Problem: find the biaxial strain in the (0001) plane for which the calculated volume per atom of Zn2HgS3 (P3m1) lies within 0.030 Å³ of 21.731 Å³. Method: r2SCAN, in VASP. Only the following settings are available for runs: -1, -0.5, 0, +0.5 and +1 %.

At 0 %, the starting point, the result is 21.593 Å³. Our current result is too low. We know that stretching a crystal usually gives it more volume, and this tells us to move to +1 %. There the value is 21.884 Å³. If the value changes linearly, the target lies at about +0.47 %. So we take +0.5 %, the nearest setting, and find 21.740 Å³. This result is close enough to the target of 21.731 Å³, and we stop here after three runs.

The following table gathers each run mentioned above, arranged in the order in which it was made.

```
strain (%)  volume per atom (Å³)
0                         21.593
1                         21.884
0.5                       21.740
```